The task is to pick out, from 13 bismuth-doped crystals, one with a gap between filled and empty levels of 1.215 eV within 0.100 eV. The candidates are calculated singly with HSE06 in the unnamed code.

From previous calculations we know the distance to the site's neighbours for every candidate. Here they are:

```
candidate    crystal structure                      defect  mean distance to neighbours (Å)
Ga4CdSb4Se                 R3m  Bi-doped, cell of 40 atoms                             2.77
Ta2O5                     C2/c  Bi-doped, cell of 28 atoms                             2.07
Ta2VO6                P4_2/mnm  Bi-doped, cell of 36 atoms                             2.27
Cu2ZnSnS4                  I-4  Bi-doped, cell of 40 atoms                             2.60
AuSbTe                    C2/c  Bi-doped, cell of 36 atoms                             3.20
SrTiO3                  I4/mcm  Bi-doped, cell of 40 atoms                             2.13
HfO2                  P4_2/nmc  Bi-doped, cell of 48 atoms                             2.16
ScTaO4                    P2/c  Bi-doped, cell of 24 atoms                             2.08
BaZrO3                  I4/mcm  Bi-doped, cell of 40 atoms                             2.19
CaTiGeO5                  C2/c  Bi-doped, cell of 32 atoms                             2.07
Sr2SnO4                   Cmce  Bi-doped, cell of 28 atoms                             2.19
In2S3                     R-3c  Bi-doped, cell of 40 atoms                             2.77
CuAgHgSiSe4                I-4  Bi-doped, cell of 32 atoms                             2.85
```

For bismuth-doped crystals, past results suggest that a smaller gap between filled and empty levels usually comes with a larger distance to the site's neighbours. We pick candidates with that in mind.

Starting with Bi-doped Ga4CdSb4Se, we get a gap between filled and empty levels of 0.000 eV.

Too low. Going to a smaller distance to the site's neighbours, we tried Bi-doped Ta2VO6 (2.27 Å) and got 1.172 eV.

This meets the target: Bi-doped Ta2VO6 comes out at 1.172 eV, after two runs.